## Finding the right Debye temperature among crystals with the rock-salt structure

This section looks for a crystal among 11 crystals with the rock-salt structure whose Debye temperature is 190.5 K, give or take 10.0 K. Candidates are calculated one by one with PBE in CP2K. Earlier calculations give the mean nearest-neighbour distance of each candidate, as listed below.

| candidate | mean nearest-neighbour distance (Å) |
|---|---|
| TaGe | 2.6289 |
| LiCl | 2.5817 |
| LaSb | 3.2795 |
| ZnO | 2.1728 |
| SrO | 2.6044 |
| YN | 2.4566 |
| InS | 2.8497 |
| LaBi | 3.3350 |
| CdS | 2.7575 |
| PbTe | 3.2843 |
| LaP | 3.0319 |

The choice is guided by earlier results for crystals with the rock-salt structure: those whose mean nearest-neighbour distance is larger mostly have a Debye temperature that is lower. Starting with SrO, the calculation gives 430.1 K. Since the result is above the target, the next candidate should have a larger mean nearest-neighbour distance. We pick LaSb (3.2795 Å), which gives 224.3 K. With the result above the target, we try LaBi, whose mean nearest-neighbour distance of 3.3350 Å is larger. Its result is 186.0 K. This is the crystal we were looking for, so the search stops here.